**Minimum direct gap of Cd3TeS2 (Cmc2_1) as a function of strain along [100] under uniaxial stress**

For Cd3TeS2 (Cmc2_1), which strain along [100] under uniaxial stress gives a minimum direct gap of 0.76 eV? Within 0.01 eV is close enough. Calculations with LDA in CP2K 2026.2 will tell. The available settings are 0, +1.2, +2.4 and +3.6 %. No others can be run.

We start at 0 %. The result is 0.82 eV. Starting at an extreme setting gave a value that was too high. Only one direction is now open. The next run uses +2.4 % and returns 0.76 eV. The result falls within the tolerance. No further runs are needed.